Which strain along [001] under uniaxial stress gives SrFeCO2 (P4/mmm) the mean nearest-neighbour distance we want?

At which strain along [001] under uniaxial stress does the mean nearest-neighbour distance of SrFeCO2 (P4/mmm) reach 2.0897 Å, within 0.0008 Å? I answer this with PBE calculations in Quantum ESPRESSO. You can choose among -0.75, 0, +0.75 and +1.5 %, since these are the settings at which runs can be done.

Starting at 0 %, I obtain 2.0841 Å. The value so far is too low. Since stretching a crystal usually moves its atoms apart, I know which side to search on, and I try +1.5 % next. It gives 2.0953 Å. A straight line through the last two runs reaches the target at about +0.75 %. The nearest setting available is +0.75 %, and it gives 2.0897 Å. That is close enough to 2.0897 Å, and the search ends.